At which pressure does LiGa2Ir (Heusler) have an entropy at 298 K of 31.4 J/(K·mol of atoms)? A deviation of up to 0.1 J/(K·mol of atoms) is accepted. The search uses PBEsol calculations run in VASP 6.6.1. Calculations can be performed at 0, 3, 6, 9 and 12 GPa and at no other setting.

Run 1: 0 GPa. Result: 33.0 J/(K·mol of atoms). The first run used a setting at one end of the range. Its result was too high. Only settings on one side now remain. The next run uses 6 GPa. It gives 31.4 J/(K·mol of atoms). This lies within the tolerance. The search ends after two runs.